# Search for a prescribed formation energy among crystals that contain titanium

r2SCAN+rVV10 calculations in the unnamed plane-wave code, one candidate at a time, are used to find which of 9 crystals that contain titanium reaches a formation energy of -3.17 eV/atom within 0.10 eV/atom. From earlier calculations, the candidates have the following volumes per atom:

| candidate | volume per atom (Å³) |
|---|---|
| NaSr2LaTi4O12 (P-42m) | 11.65 |
| Ca2ZrTiO6 (P4/mmm) | 12.58 |
| BaCaTi2O6 (P4mm) | 12.05 |
| MgTiGe2O5 (P3m1) | 14.07 |
| Ti5Ni3 (P4/mmm) | 14.12 |
| Zr2TiSnO8 (I-42m) | 10.93 |
| Ti3W2MoSe12 (P-62m) | 21.42 |
| TiCoCl6 (R3) | 22.62 |
| Ti2InW (P4/mmm) | 17.23 |

The choice is guided by earlier results for crystals that contain titanium: those with a larger volume per atom mostly have a higher formation energy.

For Ti3W2MoSe12, the first candidate, the formation energy is -0.90 eV/atom. To lower the result, the next candidate has a smaller volume per atom: Ti5Ni3 at 14.12 Å³, yielding -0.29 eV/atom. Contrary to the rule of thumb, Ti5Ni3 moved the result away from the target. The volume per atom alone does not decide, and the search goes on. Since the value lies above the target, we turn to Zr2TiSnO8, whose volume per atom is smaller at 10.93 Å³. It gives -3.15 eV/atom. This crystal fulfils the requirement, and the search is complete after three runs.